**Finding the pressure at which SiSn3O8 (Cmmm) reaches a target lattice parameter c**

At what pressure does SiSn3O8 (Cmmm) reach a lattice parameter c of 6.1362 Å, within 0.0050 Å? Calculations with PBE in GPAW can answer that, as follows. Only the following settings can be run: 0, 5, 10, 15 and 20 GPa.

The first calculation is at 10 GPa and yields 6.1597 Å. The value so far is too high. Since pressure usually shortens the lattice parameters, the next setting to try is 15 GPa, which gives 6.1342 Å. That falls within the tolerance around the target, which ends the search. Interpolated between the calculated points, the setting for exactly 6.1362 Å is roughly 14.61 GPa.